Calculations with MACE-MPA-0 in MACE 0.3.16 are used to find, among 9 crystals with the rock-salt structure, a crystal whose shear modulus equals 12.5 GPa to within 2.0 GPa. Only one candidate is calculated at a time. Values of mean nearest-neighbour distance from earlier calculations are given below for all candidates.

| candidate | mean nearest-neighbour distance (Å) |
|---|---|
| TiSi | 2.525 |
| YP | 2.835 |
| ScS | 2.602 |
| PaN | 2.479 |
| ThS | 2.862 |
| TiGe | 2.570 |
| LiI | 3.026 |
| TiC | 2.166 |
| CaO | 2.416 |

Earlier results for crystals with the rock-salt structure show that those with a larger mean nearest-neighbour distance mostly have a lower shear modulus. This was used to guide the choice of candidates.

Starting with ScS, a value of 62.2 GPa is obtained. A crystal with a larger mean nearest-neighbour distance is required because the result lies above the target. YP, with a mean nearest-neighbour distance of 2.835 Å, is calculated next and gives 62.2 GPa. This result is too high, so a crystal with a larger mean nearest-neighbour distance is taken next: LiI, with a mean nearest-neighbour distance of 3.026 Å. It gives 12.1 GPa. This crystal is thus the one sought, and no further candidates were calculated. In total, three runs were made.